### Which of the crystals that contain aluminium has the wanted minimum direct gap

Goal: among 10 crystals that contain aluminium, find one whose minimum direct gap is 0.8 eV within 0.2 eV. Calculations use mBJ in VASP 6.6.1, one crystal at a time. Geometries were taken from an earlier relaxation with PBEsol.

Known values of the mean atomic mass for the candidates:

```
candidate,structure,mean atomic mass (u)
AlInCu2O4,P2/m,41.61
Al3SbAsP,P3m1,51.43
Ga3AlAs4,R3m,66.98
AlGaIn2Sb4,P-4m2,101.67
LaScAl2O6,Imm2,33.38
Zn2Al3GaO8,R-3m,29.24
ScZn2Al3O8,R-3m,27.48
Al2Ga2InN5,R3m,37.83
Sc5AlN6,P2/m,27.98
Sc2AlGa3PN5,P3,35.59
```

Earlier results for crystals that contain aluminium show that a higher mean atomic mass mostly goes with a smaller minimum direct gap. This guides the choice. For ScZn2Al3O8, the first candidate, the minimum direct gap is 5.5 eV. Since the result is too high, the next candidate has a higher mean atomic mass: AlGaIn2Sb4, at 101.67 u, giving 0.8 eV. This is the crystal we wanted. We stop here.